**Exercise: finding a target volume per atom among crystals of three elements**

Which of 12 crystals of three elements has a volume per atom of 15.274 Å³, to within 0.500 Å³? The volume per atom is calculated for one candidate at a time, with r2SCAN in VASP.

For every candidate, the mean atomic mass is already known and is given in the following table.

```
candidate                  mean atomic mass (u)
ScGa3O6 (R3)                              35.01
HfV2H4 (I4_1/a)                           40.63
AgWO3 (cubic perovskite)                  67.94
ZrSiO4 (Pmn2_1)                           30.55
BePt2Ge (Heusler)                        117.95
V3B2C (Amm2)                              31.08
NaCaF3 (cubic perovskite)                 24.01
Ti2SiGe (Cmmm)                            49.11
TaNbRu6 (P4/mmm)                         110.03
MgTlBi (P4/nmm)                          145.89
AgTeSe2 (I4/mmm)                          98.35
LaCdIr (P-62m)                           147.85
```

Among crystals of three elements, a higher mean atomic mass has mostly gone with a larger volume per atom in earlier results. This helps us decide which candidate to try.

1. The first candidate is ZrSiO4, whose volume per atom comes out at 10.285 Å³.
2. The result is below the target, so we move to a crystal with a higher mean atomic mass. We choose Ti2SiGe (49.11 u), which gives 15.236 Å³.

This crystal meets the requirement, so no further candidates need to be checked.